## The defect formation energy of ruthenium vacancies in crystals that contain ruthenium: locating a crystal with a wanted value

Among 12 ruthenium vacancies in crystals that contain ruthenium, the one with a defect formation energy of 1.164 eV is to be found, to within 0.100 eV. The candidates are calculated one at a time in SevenNet 0.13.0 with SevenNet-0. The maximum shift of a host atom of each candidate is known from earlier calculations and is listed in the following table.

```
candidate    crystal structure                                                               defect  max. shift of a host atom (Å)
RuGe                 CsCl type                                         Ru vacancy, cell of 31 atoms                           0.02
TiRuO4                 P-42_1m                                         Ru vacancy, cell of 23 atoms                           0.26
Ni3PdRu4Si4                 Pm                           Ru vacancy (site 1 of 4), cell of 23 atoms                           0.23
ZrRu2                 P6_3/mmc                           Ru vacancy (site 2 of 2), cell of 35 atoms                           0.09
Ru                         fcc                                         Ru vacancy, cell of 26 atoms                           0.07
Al8CoCuRu2              P4/mmm                 Ru vacancy (next to 8 Al and 2 Co), cell of 23 atoms                           0.07
TiAlRu2                Heusler                                         Ru vacancy, cell of 31 atoms                           0.02
TaNbRu6                 P4/mmm                 Ru vacancy (next to 4 Nb and 8 Ru), cell of 31 atoms                           0.14
Al4CuRu                   R-3m                                         Ru vacancy, cell of 23 atoms                           0.03
ScRu                      R-3m  Ru vacancy, +2% biaxial strain in the (111) plane, cell of 31 atoms                           0.03
Al2NiRu                 P4/mmm  Ru vacancy, −3% biaxial strain in the (001) plane, cell of 31 atoms                           0.11
IrRu3O8                   C2/m                           Ru vacancy (site 2 of 2), cell of 23 atoms                           0.27
```

For ruthenium vacancies in crystals that contain ruthenium, the maximum shift of a host atom and the defect formation energy have mostly risen together in earlier results: a larger maximum shift of a host atom went with a higher defect formation energy. The next candidate is chosen on this basis.

The search is started with the Ru vacancy in IrRu3O8. Its defect formation energy comes out as 3.328 eV.

A smaller maximum shift of a host atom should bring the value down, so the Ru vacancy in ZrRu2 is chosen, with 0.09 Å. Its result is 1.871 eV.

The result lies above the target. For this reason the Ru vacancy in Al4CuRu is taken next, as its maximum shift of a host atom is smaller (0.03 Å). A value of 1.147 eV is obtained.

The target, 1.164 eV, is met within the tolerance, so the search ends with this crystal after three runs.